The question was at which strain along [001] under uniaxial stress the density of ZnSiN2 (Pna2_1) reached 4.963 g/cm³, within 0.004 g/cm³. I answered it with calculations using PBEsol in VASP 6.6.1. The set of settings open to calculation was -3, -2, -1 and 0 %, and nothing else.

The starting point was 0 %, and the run there gave 4.906 g/cm³.

Since stretching a crystal usually lowers its density and the current value was too low, the next run went to −2 %. That run gave 4.962 g/cm³. Since that was close enough to 4.963 g/cm³, no further runs were needed.